# Setting the distance to the site's neighbours of GeS2 (I-42d) by share of S replaced by Te

For GeS2 (I-42d), which share of S replaced by Te gives a distance to the site's neighbours of 2.559 Å within 0.006 Å? Calculations with HSE06 in the unnamed code answer this. We can run at 0, 3.12, 5 and 12.5 % and at no other setting.

The first run is at 0 %. It gives 2.226 Å. Too low on the first run, which used an end setting. The remaining settings all lie on one side. Next: 5 %. Result: 2.544 Å. Still short of the target. We continue in the same direction to 12.5 % and get 2.558 Å. That meets the target of 2.559 Å within the tolerance. No further runs are needed.